The aim is to find, among 9 crystals that contain sodium, one with a Fermi velocity of 10.119 ×10⁵ m/s, give or take 0.300 ×10⁵ m/s. Candidates are calculated one by one with LAK in VASP 6.6.1. The structures used here had been relaxed beforehand with a different method, PBEsol. For every candidate, the mean atomic mass is known in advance, as the table shows.

\begin{tabular}{lrr}
\hline
candidate & structure & mean atomic mass (u) \\
\hline
NaHg2 & P6/mmm & 141.4 \\
NaTiSe2 & R-3m & 57.2 \\
NaTiO2 & R-3m & 25.7 \\
Na2AgN & P4/mmm & 42.0 \\
NaSn2 & I4/mmm & 86.8 \\
NaTiS2 & R-3m & 33.7 \\
NaInO & P4/mmm & 51.3 \\
NaSn2 & Fmmm & 86.8 \\
NaCdO2 & R-3m & 41.8 \\
\hline
\end{tabular}

In earlier results for crystals that contain sodium, a higher Fermi velocity mostly came with a higher mean atomic mass, so the mean atomic mass serves as a guide.

First up is NaCdO2, which gives 1.149 ×10⁵ m/s. Since the value falls short, we turn to NaHg2, with a higher mean atomic mass of 141.4 u. The result is 9.940 ×10⁵ m/s. That is a match, which ends the search after two runs.